Using ABINIT 10.8.3 with PBE, I determine at which biaxial strain in the (0001) plane the minimum direct gap of Al2InP3 (P3m1) is 1.852 eV, to within 0.010 eV. All structures used here had first been relaxed with PBEsol. The set of settings I can compute is fixed to -3.6, -2.4, -1.2 and 0 %, and no other setting can be checked.

I begin with a run at 0 % and obtain 1.929 eV. Because the starting setting was already at the edge of the range and its result was too high, the search can only move in one direction. I take −1.2 % and obtain 1.924 eV. The value moved toward the target without reaching it, so I continue to −2.4 %. It gives 1.853 eV. That meets the target of 1.852 eV within the tolerance, and the search ends after three runs.